Question: which of 15 crystals of four elements has a mean nearest-neighbour distance of 2.03 Å, within 0.03 Å? The mean nearest-neighbour distance is calculated for one candidate at a time with LDA in Quantum ESPRESSO.

Each candidate's mean atomic mass is already available:

```
candidate,mean atomic mass (u)
WMoTe2S2 (P-6m2),99.9
Ca2TaBiO6 (P4/mmm),56.6
Al3In3As5P (P3m1),69.2
KLi4NbO5 (P-1),21.8
Al3GaAs3P (R3m),50.8
TiTaWMo (Cmm2),127.2
KLiPb2Cl6 (P4/mmm),67.3
TiTaSi2Ge2 (F222),71.7
GaIn7As2P6 (Pm),75.6
HfTiPt2O6 (R3),71.3
La2AlFeO6 (P4/mmm),45.7
Ba4SrSn5O15 (P4/mmm),58.8
Al3SbAsP (P3m1),51.4
AlGaIn2O6 (Cm),42.2
ZrCo6Si4Ge2 (P3m1),54.0
```

For crystals of four elements, mean atomic mass and mean nearest-neighbour distance have mostly risen together in earlier results: a higher mean atomic mass, a larger mean nearest-neighbour distance. Candidates are picked accordingly.

The first candidate, Ba4SrSn5O15, gives 2.20 Å. Since the value is above the target, La2AlFeO6 follows, with its lower mean atomic mass of 45.7 u. It gives 2.02 Å. The target was 2.03 Å, and this crystal meets it. Search stopped after two runs.